The aim was to find the pressure at which the volume per atom of Ta2S5 (C2/m) reached 24.4 Å³, within 0.1 Å³. This was answered with PBEsol calculations in GPAW. The set of settings was fixed in advance at 0, 0.5, 1 and 2 GPa, so runs could be made at these values only.

The first run, at 0 GPa, gave 25.0 Å³. The next setting, 0.5 GPa, was chosen on the side indicated by the fact that pressure lowers the volume per atom, as the value so far was too high. It gave 24.7 Å³. A straight line through the last two runs reached the target at about 1.00 GPa. The nearest setting available, 1 GPa, gave 24.4 Å³. That met the target of 24.4 Å³ within the tolerance, so the search stopped.